The aim here is to find the strain along [0001] under uniaxial stress at which FeCoNi (P3m1) has a Fermi velocity of 2.563 ×10⁵ m/s, to within 0.010 ×10⁵ m/s, using PBE in Quantum ESPRESSO. The geometries were taken from an earlier relaxation carried out with PBEsol. Runs can be carried out at -3, -1.5, 0, +1.5 and +3 % but not in between or beyond these settings.

At 0 %, the starting point, the result is 2.482 ×10⁵ m/s.

The result lies below the target. To learn which way to go, we add a run at -3 %, which gives 2.412 ×10⁵ m/s.

From a linear estimate based on the last two runs, the target lies at about +3.5 %. Running at +3 %, the nearest available setting, yields 2.638 ×10⁵ m/s.

A linear estimate through the two most recent results points to about +1.0 %. At +1.5 %, the nearest setting available, we get 2.556 ×10⁵ m/s.

Since this lies within the tolerance, no further runs are needed.